We determine at what biaxial strain in the (010) plane the maximum zone-centre phonon frequency without LO shift of Al4SbAsP2 (Pmm2) comes to 418 cm⁻¹ within a tolerance of 2 cm⁻¹. The calculations are carried out with PBEsol in GPAW. Runs are available at -3, -2, -1 and 0 % and at no other setting.

A first calculation at 0 % gives a value of 401 cm⁻¹. The extreme setting used in the first run produced a value that was too low, which leaves only one side of the range open. The run with -2 % follows and gives 423 cm⁻¹. Because the runs at -2 % and 0 % fall on either side of the target, the next calculation is placed at -1 %, between them, and yields 412 cm⁻¹. Between the neighbouring settings -2 % and -1 % the result passes the target of 418 cm⁻¹, but neither lies within the tolerance, so no setting is found. The nearest is -2 %, which gives 423 cm⁻¹. A linear interpolation between the two results reaches the target at roughly -1.5 %.